**Screening sheets that contain selenium for a target ionisation energy**

Sought here is a crystal among 10 sheets that contain selenium with an ionisation energy of 4.905 eV, within 0.050 eV. Values come from optB88-vdW in SIESTA 5.4.2, one candidate at a time. Before the calculations, each structure was relaxed with PBE+D3(BJ). Each candidate's band gap, known from earlier calculations, is shown in the table.

```
candidate            form  band gap (eV)
WMoSe4           4 layers          0.935
MoSeS        single layer          1.605
Sc2Te2Se     single layer          0.225
BiSb3Te4Se2      2 layers          0.490
WSeS             4 layers          0.868
Ga2SeS           2 layers          1.817
In2SeS       single layer          1.760
BiSbTeSe2    single layer          0.982
Pt2Se3S      single layer          0.246
HfSn3Se8     single layer          0.271
```

Earlier results for sheets that contain selenium show that those with a larger band gap mostly have a higher ionisation energy. This guides the choice.

A first calculation, for MoSeS, returns 5.796 eV. That is too high, so a crystal with a smaller band gap is next: BiSb3Te4Se2, whose band gap is 0.490 eV. It gives 4.905 eV. The search ends here, after two runs: this crystal meets the target, 4.905 eV.